The task is to determine the biaxial strain in the (010) plane that brings the in-plane stress of Ga3In2AsP4 (Imm2) to 1.147 GPa, allowing a deviation of 0.200 GPa. Each run is a GFN1-xTB calculation in tblite. Consider only -1.6, -0.8, +0.8 and +1.6 %, since runs at any other setting are not possible here.

The first run, at -1.6 %, gives -2.127 GPa. The value so far is too low. Since more stretching needs more tensile stress, the next setting is -0.8 %. It gives -1.054 GPa. Drawing a straight line through the last two results puts the target near +0.84 %. The closest setting available is +0.8 %. It gives 1.034 GPa. The tolerance is satisfied, and the search is complete.